**Finding the biaxial strain in the (11-20) plane that gives Al4C3 (R-3m) a target density**

Which biaxial strain in the (11-20) plane brings the density of Al4C3 (R-3m) to 2.91 g/cm³, within 0.01 g/cm³? PBEsol calculations in VASP 6.6.1 give the answer. Runs are possible only at 0, +1.5, +3 and +4.5 %.

Starting at 0 % gives 2.97 g/cm³. Stretching a crystal usually lowers its density. With the current value too high, the next setting is +1.5 %, which yields 2.91 g/cm³. The result is within tolerance, which ends the search after two runs.